### Identification of a crystal with a specified bulk modulus among crystals of four elements

Among 16 crystals of four elements, one with a bulk modulus of 67.90 GPa, within 8.00 GPa, is sought. The bulk modulus is calculated for one candidate at a time at the PET-OMat-S level with UPET.

Values of the volume per atom from earlier calculations are given below for all candidates.

```
candidate            volume per atom (Å³)
Al4In2P5N (Cm)                       20.6
Hf2CrMoN4 (P4mm)                     10.7
Zn7HgTe7Se (Pm)                      29.7
CoNiW2Si8 (P2/m)                     14.4
CuSnTeSe (R3m)                       23.6
Y2MgNiAu (Cmmm)                      22.1
Hg4Te2SeS (P4/mmm)                   26.4
Y3Sc2Al2N7 (R3m)                     12.0
Al4Ir2Ru2Mo (P3m1)                   17.1
Si4GePb2C5 (Cm)                      14.4
K2Na4MnCl8 (I4/mmm)                  27.7
MnGaPtRu (F-43m)                     14.2
Ta3VCrC5 (R3m)                       10.3
Mn2Cu2AsP (P4mm)                     13.1
Al6Co2CuPt3 (Pmm2)                   13.5
Zr2HfTiSi4 (Pm)                      16.9
```

The choice of candidates is guided by earlier results for crystals of four elements, in which those with a larger volume per atom mostly show a lower bulk modulus.

1. Y3Sc2Al2N7 is calculated first and gives 178.14 GPa.
2. Since this result is too high, a crystal with a larger volume per atom is selected next: Y2MgNiAu, with 22.1 Å³, which gives 69.31 GPa.

The target of 67.90 GPa is thus met by this crystal, and no further candidates were examined.